Using share of C replaced by B to adjust the lattice parameter b of TiTa2NbC4 (P2/m)

For TiTa2NbC4 (P2/m), the lattice parameter b depends on the share of C replaced by B. We look for the setting that gives 3.1350 Å, within 0.0008 Å, using PET-OMAD-S in UPET 0.3.1. The choice is restricted. Runs are possible at 0, 6.25, 12.5 and 25 %, and not at values in between.

At 12.5 %, the starting point, the value comes out as 3.1296 Å. This falls short of the target. A single run cannot tell us which way to move, so we add a run at 0 %. It gives 3.1188 Å.

The last change went the wrong way. The next setting, 25 %, lies on the other side and yields 3.1347 Å. This meets the target of 3.1350 Å within the tolerance. The search took three runs.